# Choice of biaxial strain in the (001) plane for a target volume per atom in SiGeSnS6 (Cc)

For SiGeSnS6 (Cc), the volume per atom is to be brought to 24.291 Å³, within 0.040 Å³, by choice of biaxial strain in the (001) plane. Each run is a calculation with r2SCAN in VASP. Only the following settings are available for calculation: -3, -2, -1 and 0 %.

First run: -2 %, result 24.007 Å³. With the value too low, the next setting is chosen on the side indicated by physics: stretching a crystal usually gives it more volume. This gives -1 %, with the result 24.281 Å³. The tolerance is met, so no further run is needed.